# Finding the thickness of a film with (001) faces that gives Ag (fcc) a set mean nearest-neighbour distance

Which thickness of a film with (001) faces gives Ag (fcc) a mean nearest-neighbour distance of 2.8502 Å, within 0.0009 Å? Each run is a PBEsol calculation in VASP. The available settings are 4.1, 8.1, 12.2 and 16.2 Å, and no runs can be made at other values.

Starting at 8.1 Å, the result is 2.8384 Å.

Too low. One run does not show which way to go, so a second run is made at 12.2 Å: 2.8479 Å.

Not far enough yet. 16.2 Å, further on, yields 2.8502 Å.

That is near enough to 2.8502 Å, so the search ends after three runs.